The task is to find which of 12 crystals of space group I-42m that contain sulfur has a formation energy of -0.7867 eV/atom, within 0.0300 eV/atom. The formation energy is calculated for one candidate at a time with MACE-MPA-0 in MACE 0.3.16. Known values of the mean atomic mass for all candidates are given in the following table.

| candidate | mean atomic mass (u) |
|---|---|
| MnAu2SnS4 | 87.0 |
| MnIn2AgS4 | 65.1 |
| BeCd3S4 | 59.3 |
| GaTlCu2S4 | 66.2 |
| GaAg2BiS4 | 77.8 |
| SrCaPb2S6 | 73.4 |
| TiCu4S4 | 47.8 |
| MgAu2GeS4 | 77.4 |
| ScGaCu2S4 | 46.3 |
| Zr2HfTiS8 | 55.4 |
| Mg2InCuS4 | 44.4 |
| Cu3SbS4 | 55.1 |

Earlier results for crystals of space group I-42m that contain sulfur show that those with a higher mean atomic mass mostly have a higher formation energy. This guides the choice of candidates.

The search starts with MnAu2SnS4, which gives -0.2248 eV/atom.

The result exceeds the target. The next candidate has a lower mean atomic mass: MnIn2AgS4 (65.1 u), which gives -0.4578 eV/atom.

Above target. Next is TiCu4S4, with a lower mean atomic mass (47.8 u). Result: -0.6146 eV/atom.

Too high. Moving to a lower mean atomic mass, the next run is Mg2InCuS4 (mean atomic mass 44.4 u), with a result of -0.9487 eV/atom.

From a straight line through the two most recent results, the target lies at a mean atomic mass of about 46.0 u. The next run is therefore ScGaCu2S4 (mean atomic mass 46.3 u), giving -0.8611 eV/atom.

Search status: closed, no match. Expected mean atomic mass of the wanted crystal: 46.3 u to 47.8 u, as inferred from the completed runs and the search rule. Untried candidates in this interval: none. Closest result: ScGaCu2S4, with -0.8611 eV/atom.